# Finding a crystal with a given mean nearest-neighbour distance among crystals of space group R3m

Goal: among 11 crystals of space group R3m, a crystal with a mean nearest-neighbour distance of 2.85 Å (within 0.04 Å). Each candidate was run singly with PBE in VASP.

Known beforehand, the mean atomic mass of each candidate is listed below.

| candidate | mean atomic mass (u) |
|---|---|
| NbMoCN | 53.7 |
| Ag2HN | 57.7 |
| Ba3AsPO8 | 49.7 |
| Ga3In2As5 | 81.3 |
| Hf2Ti2TaN5 | 70.4 |
| Ti2AlPt2P | 90.6 |
| CoAgSO | 53.7 |
| AgAuSn | 141.2 |
| Al4AsP2N | 32.4 |
| AuBiTeSe | 153.1 |
| AlIn3Sb2As2 | 95.6 |

Previous results for crystals of space group R3m had shown that the mean nearest-neighbour distance was mostly larger where the mean atomic mass was higher. This was used to pick candidates.

Run 1 was on Hf2Ti2TaN5. The mean nearest-neighbour distance came to 2.19 Å. Below target, so the search went to AgAuSn, whose mean atomic mass of 141.2 u is higher. Result: 2.88 Å. The value fell within the tolerance, so the search ended with this crystal.